### Tuning the density of In2Au2S3O3 (C2) by biaxial strain in the (100) plane

Using Quantum ESPRESSO with PBEsol, we searched for the biaxial strain in the (100) plane that brought the density of In2Au2S3O3 (C2) to 7.27 g/cm³, within a tolerance of 0.01 g/cm³. Only the settings -2, -1, 0, +1 and +2 % were available for the calculations.

The search began at +1 %, which gave 7.21 g/cm³.

It is known that stretching a crystal usually lowers its density. As the current value was too low, 0 % was tried next and yielded 7.27 g/cm³.

With this value within the tolerance, the search ended.